The task is to find which of 14 crystals of space group Pm-3m has a density of 8.321 g/cm³, to within 0.200 g/cm³. We work through the candidates one by one. The calculations use PBE in VASP. We already know the mean atomic mass for all candidates. The table shows these values.

| candidate | mean atomic mass (u) |
|---|---|
| Ag3SF | 74.93 |
| Zr2B3 | 42.98 |
| Mg3SiN | 23.00 |
| Hf2B3 | 77.88 |
| CdBi3O | 151.07 |
| HfAl3N | 54.69 |
| Zr3MoF | 77.72 |
| Ga3InP4 | 55.99 |
| Ca4Au | 71.46 |
| Ca3GeN | 41.37 |
| V3AlN4 | 29.48 |
| WMo4 | 113.53 |
| BePd3B | 67.82 |
| Ru4Sn | 104.60 |

For crystals of space group Pm-3m, earlier results show that the mean atomic mass and the density mostly rise together. So a higher mean atomic mass points to a higher density. I chose candidates with this in mind.

1. For CdBi3O, the first candidate, we get 9.998 g/cm³.
2. That value is too high. We move to a lower mean atomic mass and take WMo4, whose mean atomic mass is 113.53 u. The result is 9.223 g/cm³.
3. A linear estimate from the last two results gives a mean atomic mass of about 69.84 u. Ca4Au is the closest of the remaining candidates, with 71.46 u. It gives 3.032 g/cm³.
4. We draw a straight line through the last two results. It meets the target at a mean atomic mass of about 107.40 u. The nearest remaining crystal is Ru4Sn (104.60 u). Its result is 8.275 g/cm³.

This is within the tolerance of the target. So this is the crystal we were looking for.